## Searching crystals that contain tantalum for a crystal with a given density

This report follows a search among 13 crystals that contain tantalum. The target is a density of 8.258 g/cm³ within 0.300 g/cm³, and we calculate each candidate with mBEEF in VASP. Each candidate comes with a known mean atomic mass, listed below.

| candidate | mean atomic mass (u) |
|---|---|
| TaNbW2 (Heusler) | 160.38 |
| Zr2TaSi2 (P4/mbm) | 83.91 |
| TaNbBi2O8 (P2) | 68.32 |
| TiTaN (P4/nmm) | 80.94 |
| Ta3Ru (Cmcm) | 160.98 |
| TaAl3 (I4/mmm) | 65.47 |
| Ti2Ta3 (I4/mmm) | 127.72 |
| Ta4CrRu3N4 (I4mm) | 94.59 |
| TaP (I4_1md) | 105.96 |
| Ta2Al3Ni (R-3m) | 83.59 |
| TaC (zinc blende) | 96.48 |
| TaNb (Cmmm) | 136.93 |
| Ta3NbMo4 (P4/mmm) | 127.44 |

Earlier results for crystals that contain tantalum show that those with a higher mean atomic mass mostly have a higher density, and this guides the choice.

The search begins with TaP. Its density is 11.471 g/cm³. The result is too high, so we move to a crystal with a lower mean atomic mass: TaNbBi2O8, with 68.32 u. It gives 8.433 g/cm³. This crystal meets the criterion, and the search closes.